# A search of crystals that contain aluminium for a specified minimum direct gap

We sought, among 16 crystals that contain aluminium, a crystal with a minimum direct gap of 2.74 eV to within 0.10 eV. Candidates were calculated one after another with LDA using FLEUR MaX-R8.1. Prior to these calculations, the geometries were relaxed with PBEsol.

For all candidates, the mean atomic mass is known in advance, as listed below.

```
candidate  structure  mean atomic mass (u)
AlInAs2        P-4m2                  72.9
Al3BAs2P2       P3m1                  37.9
Y2AlGaN4        P2/m                  41.3
MgZrAl2O6     P4/mmm                  26.5
TaAlO4          Cmmm                  45.3
YAlN2           R-3m                  36.0
AlBN2           P3m1                  16.5
AlIn2AsP2       P3m1                  65.6
Al2GaSbP2       P3m1                  51.2
Al3GaO6           Cm                  24.7
Al3Sb2As       I-4m2                  66.6
Al2InSb3        Imm2                  89.0
MgAlInO4         R3m                  32.9
Al4SbAsP2       Pmm2                  45.8
AlBP2            R3m                  24.9
AlGaInN3        P3m1                  42.3
```

Earlier results for crystals that contain aluminium show that those with a higher mean atomic mass mostly have a smaller minimum direct gap. This trend was used to guide the choice among the candidates. We began with YAlN2, for which the minimum direct gap is 1.00 eV. To raise the result, we selected a crystal with a lower mean atomic mass: AlBN2, at 16.5 u. Its calculation yields 5.11 eV. A straight line through the two most recent results meets the target at a mean atomic mass near 27.7 u. The nearest remaining candidate, MgZrAl2O6 with 26.5 u, gives 2.65 eV. With the tolerance met, this crystal is identified as the one sought.